## Finding the pressure that gives Ni2AsBr (P-6m2) a chosen lattice parameter c

Which pressure yields a lattice parameter c of 5.58 Å (within 0.03 Å) for Ni2AsBr (P-6m2)? We answer with PBEsol calculations in the unnamed code. Only 0, 5, 10 and 15 GPa are available as settings for the runs.

We start at 0 GPa and obtain 5.79 Å. We know that pressure usually shortens the lattice parameters. With the current value too high, this points to 5 GPa, which yields 5.58 Å. This meets the target: at 5 GPa, the value is 5.58 Å, close enough to 5.58 Å after two runs.